## Locating the biaxial strain in the (10-10) plane at which Si5PbC6 (P3m1) reaches a target volume per atom

The aim is to find the biaxial strain in the (10-10) plane that brings the volume per atom of Si5PbC6 (P3m1) to 11.62 Å³, within 0.03 Å³. We answer this with PBEsol in Quantum ESPRESSO. The available settings are limited to -1.6, -0.8, 0, +0.8 and +1.6 %.

The search begins at 0 %, which gives 11.46 Å³. So far the result is too low. From physics, stretching a crystal usually gives it more volume. This points to +0.8 %, and the run gives 11.61 Å³. This lies within the tolerance of the target, and the search ends here.